Calculations with PBEsol in the unnamed code, one candidate at a time, look for an elastic constant C11 of 331.53 GPa within 8.00 GPa among 15 crystals that contain oxygen. From previous calculations, the candidates have the following volumes per atom:

```
candidate  structure  volume per atom (Å³)
GeSnO4       P-42_1m                10.763
LaLuSc2O6         R3                12.829
Th2SbIO2        P4mm                21.420
MgHgO2          R-3m                13.288
ZnCdSn2O4     P4/mmm                13.805
Mg2TiO4       spinel                10.506
SrTi2GeO6     P4/mmm                11.548
ThGeO4      I4_1/amd                14.253
AlIn3O6           R3                11.543
Th2PIO2         P4mm                21.029
Ti2SiGeO8      I-4m2                10.060
SrCaSn2O6      Fm-3m                13.181
Ti2AlCuO6         R3                 9.701
Sc6O           P-31m                20.136
ScGaO3           R3c                10.576
```

Earlier results for crystals that contain oxygen show that a larger volume per atom mostly goes with a lower elastic constant C11. This guides the choice of candidates.

Starting with GeSnO4: elastic constant C11 252.93 GPa. Since the result falls short, the next pick has a smaller volume per atom: Ti2SiGeO8 at 10.060 Å³, yielding 363.16 GPa. Above the target, so a larger volume per atom is tried next. ScGaO3, at 10.576 Å³, gives 328.98 GPa. Close enough to 331.53 GPa, so this is the crystal sought.